The aim is the share of In replaced by Al that brings the density of GaInAs2 (Cm) to 4.8 g/cm³, within 0.1 g/cm³. Calculations with PBEsol in VASP 6.6.1 answer this. Computations were restricted to 0, 33.3, 66.7 and 100 %.

The calculation at 33.3 % comes first and gives 5.2 g/cm³. The value is too high. Since a single run gives no direction, a second run follows at 0 %, giving 5.5 g/cm³. A straight line through the last two runs reaches the target at about 78 %. The nearest available setting, 66.7 %, gives 4.8 g/cm³. This meets the target within tolerance, which ends the search.